We want to find the strain along [100] under uniaxial stress at which GaAlAs2 (P-4m2) has a uniaxial stress of 3.106 GPa, to within 0.300 GPa, using LDA calculations in GPAW. Calculations are available only at the following settings: -3, -1.5, +1.5 and +3 %.

At +1.5 %, the first run gives 1.641 GPa. With the result too low, we can rely on a simple physical fact: more stretching needs more tensile stress. The setting that this suggests next is +3 %, and it gives 3.168 GPa. The result lies within the tolerance of the target value, so no further runs are needed. An interpolation between the runs places the exact value of 3.106 GPa at roughly +2.94 %.